Calculations with PBEsol in FLEUR MaX-R8.1 were used to find the biaxial strain in the (001) plane at which GeO2 (rutile) has a minimum direct gap of 1.077 eV, within 0.009 eV. All structures were first relaxed with PBE, a method other than the one used here. The accessible settings are restricted to -2, -1, 0, +1 and +2 %.

A first calculation at 0 % yielded 1.157 eV.
The value was too high, but one run cannot show the direction. We therefore ran a second calculation at −2 % and obtained 1.329 eV.
Drawing a straight line through the last two results gives about +0.9 % for the target. The closest setting available, +1 %, gave 1.094 eV.
The last run approached the target but did not reach it. The next run, further along at +2 %, yielded 1.049 eV.
The search ends without a suitable setting. The neighbouring settings +1 % and +2 % bracket the target of 1.077 eV. Both results lie outside the tolerance. The nearer result is 1.094 eV, obtained at +1 %. Linear interpolation places the target at about +1.4 %.